The exercise asked which of 13 crystals of space group R3 had a formation energy of -2.2227 eV/atom, within 0.0900 eV/atom. The formation energy was calculated with PBEsol in Quantum ESPRESSO, one candidate at a time.

Each candidate's volume per atom had been calculated earlier. The values were as follows.

```
candidate    volume per atom (Å³)
HfCd2SnO6                  12.511
KHgAs3O6                   19.332
V2InTlO6                   23.847
Mg2ZrTiO6                  10.836
Ga3In3WO12                 11.283
Mg2CdO3                    13.266
Cd2Ge2N3Cl3                16.483
Ru4GeSn3                   16.205
MgZnGe2O6                   9.876
Pt4Bi5P3                   21.345
Ti2ZnNiO6                  10.008
Li7NbO6                     9.140
Ge3Sn3N8                   13.043
```

For crystals of space group R3, earlier results indicated that a larger volume per atom mostly went with a higher formation energy. We used this to choose among the candidates. The first candidate was Pt4Bi5P3, whose formation energy came out as -0.2867 eV/atom. The last value exceeded the target, so Ge3Sn3N8, with its smaller volume per atom of 13.043 Å³, was calculated next, giving 0.0909 eV/atom. The result for Ge3Sn3N8 moved away from the target, against the rule of thumb, so volume per atom was not all that counted. The search went on. Being too high, the result led to the choice of Li7NbO6, a crystal with a smaller volume per atom of 9.140 Å³, which yielded -2.1979 eV/atom. With the value inside the tolerance around the target of -2.2227 eV/atom, this crystal was the answer, found after three runs.